### Adjusting biaxial strain in the (0001) plane to reach a target mean nearest-neighbour distance for AlP (NiAs type)

This section determines the biaxial strain in the (0001) plane for which the mean nearest-neighbour distance of AlP (NiAs type) is 2.5503 Å within 0.0009 Å. All runs use PBE in SIESTA 5.4.2. Runs are available at -0.5, 0, +0.5 and +1 % and at no intermediate or further settings.

A first run at 0 % results in 2.5384 Å. The result so far is too low. Since stretching a crystal usually moves its atoms apart, the next run used +0.5 %, which gave 2.5444 Å. Drawing a straight line through the last two points puts the target near +0.99 %. The run at +1 %, the nearest available setting, gives 2.5500 Å. Since this is close enough to 2.5503 Å, the search is complete.